Here it is shown how the biaxial strain in the (0001) plane can be found at which the minimum direct gap of Si5GeN8 (R-3m) equals 2.103 eV to within 0.030 eV. Each run is a calculation with PBE in VASP. Runs are restricted to a fixed set of settings, namely 0, +0.8, +1.6 and +2.4 %.

The first run is made at 0 %, and a value of 2.386 eV is obtained.

A value that is too high was found at the first setting, which lies at the edge of the available range. All remaining candidates are on one side of it. +0.8 % is therefore chosen, and the result is 2.285 eV.

If a straight line is drawn through the last two results, the target is reached at about +2.24 %. The run is made at the nearest available setting, +2.4 %, and gives 2.046 eV.

At +0.8 % and +2.4 %, one result is above the target and the other below it. A run at +1.6 %, between the two, gives 2.171 eV.

No available setting gives a result within the tolerance. The target, 2.103 eV, falls between the results of +1.6 % and +2.4 %, which are adjacent settings. Of these, +2.4 % comes closest, with 2.046 eV. If a straight line is drawn between the two results, it meets the target at roughly +2.04 %.